**Locating a crystal with a specified transverse speed of sound among crystals of space group Amm2**

Of 11 crystals of space group Amm2, the aim was to identify one with a transverse speed of sound of 2.611 km/s, to within 0.100 km/s. The transverse speed of sound was obtained with PET-OMat-S in UPET, candidate by candidate.

The table below lists the mean nearest-neighbour distance of the candidates, as obtained in earlier calculations.

| candidate | mean nearest-neighbour distance (Å) |
|---|---|
| Nb3CN2 | 2.1136 |
| Ba2AlSb | 3.2471 |
| TiNbAl3NiRu4 | 2.5789 |
| Ta2Co4Si3Ge | 2.3329 |
| MnCd3S4 | 2.4923 |
| NbVTe5 | 2.6832 |
| FeNiCu5Pt | 2.5455 |
| Si7Ge | 2.3716 |
| Ni3Ru7 | 2.5804 |
| SrZrSi2 | 2.6942 |
| Zr4Ta2NiGe2 | 2.7015 |

In selecting candidates, I relied on the trend found earlier for crystals of space group Amm2: those with a larger mean nearest-neighbour distance mostly showed a lower transverse speed of sound.

The search began with SrZrSi2, which gave 3.040 km/s. As the result lay above the target, Zr4Ta2NiGe2 was taken next for its larger mean nearest-neighbour distance of 2.7015 Å, and it gave 2.713 km/s. The value exceeded the target, and Ba2AlSb, whose mean nearest-neighbour distance of 3.2471 Å was larger, was calculated next. It gave 1.823 km/s. No candidate was found to meet the requirement. From the computed values and the search rule, the mean nearest-neighbour distance of the wanted crystal was expected to lie between 2.7015 Å and 3.2471 Å. None of the candidates not yet calculated fell there. The best result remained 2.713 km/s, obtained for Zr4Ta2NiGe2, after three runs in total.